**Minimum direct gap of Zn2CdHgS4 (Cm) as a function of biaxial strain in the (010) plane**

The minimum direct gap of Zn2CdHgS4 (Cm) was to be brought to 1.26 eV, within 0.01 eV, by choice of the biaxial strain in the (010) plane. The runs used r2SCAN in Quantum ESPRESSO. Runs were possible only at the following settings: -3.6, -2.4, -1.2 and 0 %.

At 0 %, the first run gave 1.17 eV. With the first run already at the end of the available settings and its result too low, only one side was left to search. The run at -2.4 % followed and gave 1.24 eV.

A linear estimate from the last two runs put the target at about -3.1 %. The run was made at -3.6 %, the nearest available, and gave 1.26 eV. The value lay within the tolerance, which ended the search.